**Finding a given band gap among crystals that contain cadmium**

Task: find which of 10 crystals that contain cadmium has a band gap of 0.76 eV, within 0.03 eV. Band gap calculated one candidate at a time with PBE in the unnamed code. Candidates with their formation energy, as calculated before:

| candidate | structure | formation energy (eV/atom) |
|---|---|---|
| MgZnCd4O6 | P3m1 | -1.30 |
| Mg2ZnCdTe4 | Pm | -0.66 |
| CdHgS2 | P4/mmm | -0.24 |
| Li4CdP2 | R-3m | -0.56 |
| Cd6Te3Se2S | Cm | -0.53 |
| Na4Cd2CS2 | P4/mmm | -0.08 |
| CdSb | Pbca | -0.04 |
| Mg3Cd3As4 | P-43m | -0.22 |
| Cd3Ge3Te5S | Pmmm | -0.19 |
| CdPbTeS | R3m | -0.40 |

For crystals that contain cadmium, earlier results give a trend: where the formation energy is higher, the band gap is mostly smaller. The choice of candidates follows this.

Start with Mg2ZnCdTe4: 1.40 eV.

Too high, so the search moves to a higher formation energy. Cd3Ge3Te5S, with -0.19 eV/atom, gives 0.00 eV.

Linear estimate puts the formation energy at about -0.45 eV/atom, so CdPbTeS (-0.40 eV/atom) is next. It gives 0.33 eV.

From the last two results, linearly, target at formation energy ≈ -0.67 eV/atom. Li4CdP2 comes closest with -0.56 eV/atom and gives 0.71 eV.

End of search, no crystal found. Bounds on formation energy implied by the results and the guiding rule: -0.66 eV/atom to -0.56 eV/atom. No untried candidate lies inside these bounds. Closest: Li4CdP2 (0.71 eV).